At which biaxial strain in the (10-10) plane does the volume per atom of Mg3As2 (P-3m1) reach 20.751 Å³, to within 0.050 Å³? Calculations with PBEsol in VASP 6.6.1 answer the question. The available runs cover -2, -1, 0, +1 and +2 % and nothing in between.

We start at +1 % and obtain 21.253 Å³. It is known that stretching a crystal usually gives it more volume. With the current value too high, the search moves to 0 % and obtains 21.013 Å³.

A linear estimate from the last two results points to about -1.1 %. We run the nearest available setting, -1 %, and get 20.779 Å³. The value meets the target of 20.751 Å³ within the tolerance. The search is complete after three runs.